# Control of the maximum atomic spin moment of Fe2NiRu (P4/mmm) by pressure

This search seeks the pressure at which the maximum atomic spin moment of Fe2NiRu (P4/mmm) equals 1.87 μB within 0.03 μB, computed with LDA in VASP 6.6.1. All crystal structures had been relaxed with PBE prior to these calculations. The accessible settings are restricted to 0, 5, 10, 15 and 20 GPa.

The run at 0 GPa returns 2.42 μB. An end setting was tried first, and its result exceeded the target. Settings on one side are left, so 10 GPa is run next, yielding 2.05 μB.

The last two results, joined by a straight line, meet the target near 14.9 GPa. At 15 GPa, the closest available setting, the value is 1.96 μB. A linear estimate from the last two runs points to about 20.0 GPa. We run the nearest setting, 20 GPa, and obtain 1.87 μB. This is within tolerance of the target, and no further runs are needed.